The search concerned GaN (wurtzite): at which biaxial strain in the (11-20) plane would its band gap be 1.761 eV, within 0.020 eV? It was carried out with PBEsol in CP2K. Calculations could be performed at -3, -1.5, 0, +1.5 and +3 %, and at these settings alone.

The first run, at 0 %, gave 1.700 eV. The value was too low. Since one run alone did not indicate the direction, a second one followed at -3 %, giving 1.874 eV.

A straight line through the two most recent runs met the target at roughly -1.1 %. Since -1.5 % was the nearest available setting, it was taken next. It gave 1.797 eV. No setting met the tolerance. The target of 1.761 eV fell between the results for the adjacent settings -1.5 % and 0 %, of which -1.5 % came closer with 1.797 eV. Linear interpolation placed the target at about -0.9 %.